This search looks for the thickness of a film with (100) faces at which the density of states near the Fermi level of PtRu (Pmn2_1) hits 1.387 states/eV per atom to within 0.006 states/eV per atom, using r2SCAN as implemented in VASP 6.6.1. Only 4.1, 5.4, 6.8 and 8.2 Å are available as settings for a run.

Starting point: 5.4 Å, which gives 1.410 states/eV per atom. That is too high, and a single run does not tell us which way to go, so we make a second run at 4.1 Å. It gives 1.480 states/eV per atom. Going the other way this time, we run at 8.2 Å and obtain 1.365 states/eV per atom. With the target bracketed by the runs at 5.4 Å and 8.2 Å, 6.8 Å is the natural next choice. It gives 1.385 states/eV per atom. This is within the tolerance, and the search is complete after four runs.